Calculations with PBE in VASP 6.6.1 were performed for one candidate at a time, to identify which of 11 crystals of space group R32 has a formation energy of -2.067 eV/atom within 0.100 eV/atom.

The table below lists the volume per atom of each candidate as known from earlier calculations.

```
candidate,volume per atom (Å³)
LuSc2BiO6,13.03
BaHfFe2O6,11.89
SrSc2ZrO6,13.05
ScFeO3,11.28
Ti2SnPbO6,12.37
Mg4Ni3Ge,15.10
BaHfAl2O6,11.17
Zr5Be,21.13
Ba3Cd3SiGe2,31.13
YAl5N6,11.18
CeAl2PbO6,11.09
```

Within crystals of space group R32, earlier results link a larger volume per atom to a higher formation energy in most cases. The candidates were chosen on this basis.

The first candidate is ScFeO3, with a formation energy of -2.288 eV/atom.

The result is too low. The next candidate, BaHfFe2O6, has a larger volume per atom (11.89 Å³) and gives -2.022 eV/atom.

The result matches the target of -2.067 eV/atom within the tolerance, so this is the crystal sought.